The target is a lattice parameter c of 28.888 Å for HfTi4Se10 (P-3m1), within 0.060 Å, and the setting to be found is the pressure. All runs use PBE+D3(BJ) in GPAW. Calculations can be run only at the following settings: 0, 1.5, 3, 4.5 and 6 GPa.

The search begins at 3 GPa. The result is 28.580 Å. So far the result is too low. It is known that pressure usually shortens the lattice parameters, and this points to 1.5 GPa as the next setting. That run gives 28.906 Å. This is within the tolerance, so the search ends here after two runs.